The question is which of 9 crystals with the zinc-blende structure has a maximum zone-centre phonon frequency without LO shift of 741.01 cm⁻¹, within 20.00 cm⁻¹. The maximum zone-centre phonon frequency without LO shift is calculated with MACE-MPA-0 in MACE 0.3.16, for one candidate at a time.

Earlier calculations give the bulk modulus for every candidate. They are listed below.

| candidate | bulk modulus (GPa) |
|---|---|
| InN | 112 |
| InP | 69 |
| MgSe | 50 |
| NbC | 136 |
| InBi | 33 |
| InSb | 40 |
| InAs | 53 |
| SiC | 217 |
| BN | 351 |

For crystals with the zinc-blende structure, a higher bulk modulus mostly goes with a higher maximum zone-centre phonon frequency without LO shift. The search uses this as a guide. The search begins with InSb, which gives 171.46 cm⁻¹. Since this is too low, SiC is chosen next. Its bulk modulus, 217 GPa, is higher. It gives 744.58 cm⁻¹. This meets the target of 741.01 cm⁻¹: SiC gives 744.58 cm⁻¹. The search needed two runs.